**HfTi3CN (Amm2): adjusting strain along [100] under uniaxial stress to reach a set volume per atom**

The volume per atom of HfTi3CN (Amm2) should come to 12.971 Å³, within 0.010 Å³. The strain along [100] under uniaxial stress that achieves this is sought with PET-OMAD-S in UPET 0.3.1. At -3, -2, -1 and 0 % a run is possible, and at no other setting.

Starting at -1 % yields 13.116 Å³. The value so far is too high. Since stretching a crystal usually gives it more volume, the next setting is -3 %. It gives 12.973 Å³. This lies within the tolerance. Done in two runs.